Among 13 crystals of space group P4/mmm, we look for one whose density is 4.523 g/cm³, allowing 0.500 g/cm³. Each candidate's density is calculated in turn using PET-OMAD-S in UPET.

For each candidate, the mean atomic mass is known in advance, as the following table shows.

| candidate | mean atomic mass (u) |
|---|---|
| Na4SeS | 33.83 |
| Y6SiPbC2 | 79.27 |
| ScPbSe2 | 102.52 |
| ZnPdW6 | 159.35 |
| Zn4Se3S | 66.31 |
| NbIr | 142.56 |
| SnPbTeS | 121.39 |
| SrCa | 63.85 |
| Cs2LiInI6 | 114.90 |
| Na2TaNbO6 | 41.58 |
| Ti2AlCu | 46.57 |
| Ti2Al5Mo | 40.82 |
| NiRu | 79.88 |

Since earlier results for crystals of space group P4/mmm show that a higher mean atomic mass mostly comes with a higher density, we choose the next candidate with this in mind.

The first candidate is SnPbTeS, whose density comes out at 7.004 g/cm³.

Since the result is above the target, we turn to a crystal with a lower mean atomic mass, namely ScPbSe2 (102.52 u). It gives 7.011 g/cm³.

The result for ScPbSe2 moved away from the target, against the rule of thumb, so the mean atomic mass is not all that counts. The search continues nonetheless. Since the result is above the target, we turn to a crystal with a lower mean atomic mass, namely NiRu (79.88 u). It gives 11.116 g/cm³.

Contrary to the rule of thumb, NiRu takes us further from the target. The mean atomic mass evidently does not decide everything, and we go on from here. Since the result is above the target, we turn to a crystal with a lower mean atomic mass, namely Ti2Al5Mo (40.82 u). It gives 4.420 g/cm³.

With 4.420 g/cm³, Ti2Al5Mo meets the target of 4.523 g/cm³, and the search ends after four runs.